Tuning the band gap of AlGa2In2N5 (R3m) by adjusting the strain along [11-20] under uniaxial stress

This search looks for the strain along [11-20] under uniaxial stress that brings the band gap of AlGa2In2N5 (R3m) to 0.76 eV, with a tolerance of 0.02 eV, using LDA calculations run in VASP. The calculations are restricted to the following settings: 0, +1, +2 and +3 %.

We begin at 0 %, which yields 0.93 eV. The starting setting was at one end of the range, and the value it produced is too high. This leaves only settings on one side to try. We therefore continue with +1 %, which yields 0.84 eV. Based on a linear estimate through the last two runs, the target should lie at about +1.9 %. At +2 %, the nearest available setting, the result is 0.75 eV. Since this matches the target of 0.76 eV within the tolerance, no further runs are needed.

For reference, every run from the preceding steps is collected here in chronological order.

```
strain (%)  band gap (eV)
0                    0.93
1                    0.84
2                    0.75
```